This search targets a volume per atom of 12.112 Å³, within 0.007 Å³, for TaNbCo6 (P4/mmm). The variable is the strain along [100] under uniaxial stress, and MACE-MPA-0 calculations in MACE supply each value. Only the settings -2, -1, 0, +1 and +2 % enter the calculations, so the answer must come from among them.

At 0 %, the first calculation yields 12.180 Å³.

The search now has a value that is too high. Because stretching a crystal usually gives it more volume, it turns to −2 %, and this run produces 12.112 Å³.

With this result inside the tolerance, the search concludes.